**A target mean nearest-neighbour distance among crystals of space group R3 that contain selenium**

Which of 12 crystals of space group R3 that contain selenium has a mean nearest-neighbour distance of 2.55 Å, within 0.01 Å? We calculate the mean nearest-neighbour distance for one candidate at a time with SevenNet-l3i5 in SevenNet 0.13.0.

The mean atomic mass needs no new calculation. Its values for all candidates are:

| candidate | mean atomic mass (u) |
|---|---|
| Nb2Ag2Se3O3 | 68.65 |
| Mg5ZnSe6 | 55.06 |
| Mg2GeSnSe6 | 71.38 |
| Li2Nb2Se3O3 | 48.46 |
| Cr4Se3S3 | 54.11 |
| Sc2GaInSe6 | 74.83 |
| Al2GaInSe6 | 71.23 |
| Na2Nb2Se3O3 | 51.67 |
| ScAlGaInSe6 | 73.03 |
| Zn6Se5S | 68.27 |
| AlGaIn2Se6 | 80.02 |
| Cd6Se5S | 91.78 |

Earlier results for crystals of space group R3 that contain selenium show that those with a higher mean atomic mass mostly have a larger mean nearest-neighbour distance. This guides the choice of the next candidate.

1. Starting with Sc2GaInSe6, we get 2.59 Å.
2. This is too high, so the next candidate has a lower mean atomic mass: Mg2GeSnSe6, with 71.38 u. It gives 2.63 Å.
3. The rule of thumb fails for Mg2GeSnSe6, whose result moved away from the target. Since the mean atomic mass is not the only factor, we keep searching. Since the value is above the target, the next choice is Zn6Se5S, whose mean atomic mass is lower at 68.27 u. The result is 2.44 Å.
4. A straight line through the last two results puts the target at a mean atomic mass of about 70.07 u. Of those left, Al2GaInSe6 comes nearest (71.23 u), and it gives 2.55 Å.

This is the crystal the search was looking for.